### Which of the crystals of three elements has the wanted band gap

We searched 12 crystals of three elements for one with a band gap of 3.3 eV, within 0.2 eV, computing the band gap of each candidate in turn with r2SCAN in VASP 6.6.1. The candidates and their known mean atomic mass are as follows.

```
candidate              mean atomic mass (u)
LiCoAs (P4/nmm)                        46.9
K2MgCl4 (I4/mmm)                       34.9
KGaSe2 (I-42d)                         66.7
NaTaO3 (Cmcm)                          50.4
YCuO2 (R-3m)                           46.1
ZrHfO4 (Pban)                          55.6
Na3InF6 (Fm-3m)                        29.8
Mg5Se2S3 (R3m)                         37.6
TaV5N6 (P-62m)                         43.3
GaHO2 (P2_13)                          25.7
ZrMnO3 (R3c)                           38.8
HfNiSi (half-Heusler)                  88.4
```

Among crystals of three elements, a higher mean atomic mass has mostly gone with a smaller band gap in earlier results, and this guides which candidate to try. Starting with YCuO2, we obtain 3.0 eV. Too low, so a lower mean atomic mass was needed next. TaV5N6, with a mean atomic mass of 43.3 u, yields 0.0 eV. The outcome for TaV5N6 runs against the rule of thumb, showing that the mean atomic mass does not account for everything. The search continued. Since the result is too low, we chose GaHO2, whose mean atomic mass is lower at 25.7 u, and obtained 3.4 eV. With this the target of 3.3 eV is met within the tolerance, and this crystal is the answer.